Finding the biaxial strain in the (001) plane that gives CdZnS2 (P-4m2) a chosen elastic constant C33

At what biaxial strain in the (001) plane does the elastic constant C33 of CdZnS2 (P-4m2) come to 95 GPa, within 1 GPa? Calculations with PBEsol in Quantum ESPRESSO answer this. The available settings are limited to -0.5, 0, +0.5 and +1 %.

At 0 %, the first calculation yields 93 GPa. Since the value is too low and one run shows no direction, we add a run at -0.5 %. It comes out at 96 GPa. The result falls within the tolerance, so the search is finished after two runs.